We search 14 crystals with the antifluorite structure for one with a maximum zone-centre phonon frequency without LO shift of 229.7 cm⁻¹, within 9.0 cm⁻¹. Each candidate is calculated separately with PET-OMat-S in UPET 0.3.1.

We already have the mean atomic mass for each crystal, listed below.

```
candidate	mean atomic mass (u)
Ga2Pt	112
In2Ir	141
Fe2Ni	57
Zn2Pt	109
Al2Pt	83
Mg2C	20
Al2Co	38
In2Bi	146
Ti2Ni	51
V2Ni	54
In2Pt	142
Cu2Ru	76
Ru2P	78
Al2Au	84
```

We use a trend from earlier results for crystals with the antifluorite structure: where the mean atomic mass is higher, the maximum zone-centre phonon frequency without LO shift is mostly lower.

The search begins with Al2Co. The result is 315.1 cm⁻¹.

The value is above the target. We move to a higher mean atomic mass and try Ru2P (78 u), which gives 352.7 cm⁻¹.

This breaks the rule of thumb: Ru2P lands further from the target. The mean atomic mass is only a rough guide. The search goes on. Since the result is too high, the next candidate has a higher mean atomic mass: In2Ir, at 141 u, giving 137.0 cm⁻¹.

Fitting a straight line to the last two results points to about 114 u in mean atomic mass. Among those left, Ga2Pt is nearest with 112 u. Its result is 150.7 cm⁻¹.

The value is below the target. We move to a lower mean atomic mass and try Al2Pt (83 u), which gives 268.6 cm⁻¹.

A line through the last two points suggests a mean atomic mass of roughly 93 u. Among those left, Al2Au is closest at 84 u and gives 231.8 cm⁻¹.

The result meets the target of 229.7 cm⁻¹, so this is our crystal.